# Crystals that contain iodine: search by minimum direct gap

This page follows a search among 14 crystals that contain iodine for a minimum direct gap of 1.98 eV, within 0.09 eV. Each candidate gets its own PBE calculation in FLEUR. A relaxation with PBE+D3(BJ) provides the crystal structures for these calculations. The following table gives the mean atomic mass, known in advance, for each candidate.

```json
[
  {"candidate": "CdHgI4 (C2/m)", "mean atomic mass (u)": 137},
  {"candidate": "MgZnI4 (P2/m)", "mean atomic mass (u)": 100},
  {"candidate": "LiBiI4 (C2/m)", "mean atomic mass (u)": 121},
  {"candidate": "BiIO (P4/nmm)", "mean atomic mass (u)": 117},
  {"candidate": "YIO (P4/nmm)", "mean atomic mass (u)": 77},
  {"candidate": "CdI2 (P-3m1)", "mean atomic mass (u)": 122},
  {"candidate": "K3HI2 (P4/mmm)", "mean atomic mass (u)": 62},
  {"candidate": "SbI3 (R-3)", "mean atomic mass (u)": 126},
  {"candidate": "CdI2 (P3m1)", "mean atomic mass (u)": 122},
  {"candidate": "Na3HI2 (P4/mmm)", "mean atomic mass (u)": 54},
  {"candidate": "Cs3HI2 (P4/mmm)", "mean atomic mass (u)": 109},
  {"candidate": "Rb3HI2 (P4/mmm)", "mean atomic mass (u)": 85},
  {"candidate": "BeIBr (Ima2)", "mean atomic mass (u)": 72},
  {"candidate": "CuI (P3m1)", "mean atomic mass (u)": 95}
]
```

For crystals that contain iodine, earlier results link a higher mean atomic mass to a smaller minimum direct gap in most cases, and we pick candidates accordingly.

The first candidate is K3HI2, and its minimum direct gap comes out as 3.60 eV.

We need a lower result, so we take Cs3HI2, with a higher mean atomic mass of 109 u. The calculation gives 3.02 eV.

The result is too high. Next comes CdHgI4, whose mean atomic mass is higher at 137 u, and it yields 1.22 eV.

From the last two points, a straight line gave about 125 u for the mean atomic mass at the target. SbI3, with 126 u, was nearest among those left and gave 2.02 eV.

The search therefore ends with this crystal as the one we are looking for.